In this example we search for a value of the biaxial strain in the (001) plane. At that value, the minimum direct gap of ScSbTe2Se (P2_1/m) should be 0.62 eV, give or take 0.01 eV. We use PBEsol in GPAW 26.7.0 for every run. Before these calculations, the structures were relaxed. The method used for that step was r2SCAN+D3(BJ). Keep in mind that only a few settings are available. They are -4.5, -3, -1.5 and 0 %.

Our starting point is -1.5 %. There the calculation gives 0.83 eV.
This value is too high. One run does not tell us which way to go. So we make a second run at -4.5 %, which gives 0.62 eV.
The result is close enough to the target of 0.62 eV. We can stop the search now.